The density of crystals that contain tin and the search for a wanted value

The task is to find one of 13 crystals that contain tin whose density is 5.1 g/cm³, within 0.3 g/cm³. The density is obtained from calculations with PBEsol in GPAW, made for a single candidate at a time. The mean atomic mass is already known for every candidate and is listed in the table below.

| candidate | mean atomic mass (u) |
|---|---|
| BaAl2SnO6 (P4/mmm) | 40.60 |
| Si14SnC (P-42m) | 32.74 |
| YPtSn2 (P4/mmm) | 130.35 |
| Mn2Pt2SnSb (R3m) | 123.42 |
| Ge2SnC (R3m) | 69.00 |
| CdHgSnSe4 (I-4) | 106.80 |
| VGeSn (Fdd2) | 80.76 |
| CuAgSn2 (P-3m1) | 102.21 |
| Co7Ag2Sn3 (P3m1) | 82.03 |
| Na2CdSnTe4 (I-42m) | 98.44 |
| HfSnTe4 (I-4) | 134.60 |
| VSiSnC (P3m1) | 52.44 |
| Si7Sn (Cm) | 39.41 |

Among crystals that contain tin, a higher mean atomic mass has mostly gone together with a higher density in earlier results. The search makes use of this tendency.

Taking Si14SnC as the first candidate, we obtain a density of 2.8 g/cm³.

Being too low, this points towards a higher mean atomic mass. The candidate Ge2SnC, with a mean atomic mass of 69.00 u, gives 5.9 g/cm³.

Taking the last two results as lying on a straight line, one expects the target near a mean atomic mass of 59.64 u. We therefore calculate VSiSnC, whose mean atomic mass of 52.44 u is the closest left, and obtain 5.0 g/cm³.

That agrees with 5.1 g/cm³ within the tolerance, so this crystal is the one we were looking for.